# MgS (rock salt): choice of pressure for a target Grüneisen parameter

At what pressure does the Grüneisen parameter of MgS (rock salt) reach 1.45, within 0.02? Calculations with PBEsol in VASP answer this. The settings that can be computed are 0, 5, 10 and 15 GPa.

First run: 1.32 at 15 GPa. The search began at the end of the range. That first value was too low. So the remaining settings all lie on one side. Next comes 10 GPa, which gives 1.39. The last two points, joined by a straight line, meet the target at about 5.7 GPa. The closest setting on offer is 5 GPa. There the value is 1.49. The search ends without a match. The target of 1.45 falls between the results for the neighbouring settings 5 GPa and 10 GPa. Neither result is within the tolerance. The best is 5 GPa, with 1.49. A straight line between them would reach the target at about 7.0 GPa.